## Searching films that contain gallium for a target ionisation energy

The aim is to find, among 12 films that contain gallium, a crystal with an ionisation energy of 4.865 eV, accepted within 0.030 eV. Each candidate is calculated separately with LDA, using SIESTA. Earlier calculations provide the band gap for every candidate, as shown in the following table.

\begin{tabular}{lrrr}
\hline
candidate & crystal structure & film & band gap (eV) \\
\hline
Al2Ga4Sb3As3(11-20) & – & 8 Å, Sb at the surface & 0.6 \\
Ga3As2P(11-20) & P3m1 & 5.9 Å & 0.2 \\
AlGaAsN(11-20) & P3m1 & 7.0 Å & 1.0 \\
Al2Ga2In2Sb3As3(100) & – & 8 Å, Sb at the surface & 0.4 \\
GaInBiSb(11-20) & R3m & 4.5 Å & 0.9 \\
Ga3AsP2(010) & Imm2 & 17.5 Å & 0.8 \\
AlGa2As3(11-20) & – & 8 Å, As at the surface & 1.1 \\
GaAs(110) & zinc blende & 4.0 Å & 1.6 \\
GaCuSe2(110) & I-42d & 7.9 Å & 1.3 \\
Al2Ga2InP5(100) & Imm2 & 3.9 Å & 1.7 \\
GaInTeS(100) & Pmn2\_1 & 8.2 Å & 0.5 \\
AlGaInAs3(11-20) & P3m1 & 4.1 Å & 1.7 \\
\hline
\end{tabular}

In earlier results for films that contain gallium, the ionisation energy mostly rises with the band gap, so that a larger band gap goes with a higher ionisation energy. The candidates are chosen accordingly. The first crystal to be calculated is GaAs(110), and the result is 5.354 eV. The last result exceeds the target, so GaInBiSb(11-20) is calculated next, with a smaller band gap of 0.9 eV. It gives 4.681 eV. The last two results, joined by a straight line, meet the target at a band gap of about 1.1 eV. Of the remaining crystals, AlGa2As3(11-20) (1.1 eV) is closest. It gives 5.247 eV. By a straight line through the two latest results, the target lies near a band gap of 1.0 eV. So next is AlGaAsN(11-20), at 1.0 eV: 4.994 eV. At this point the workflow stops. The rule used to choose candidates, together with the results gathered, places the wanted band gap between 0.9 eV and 1.0 eV. None of the candidates not yet computed has a value in that interval, so no further run is started. The nearest result was that of AlGaAsN(11-20), 4.994 eV.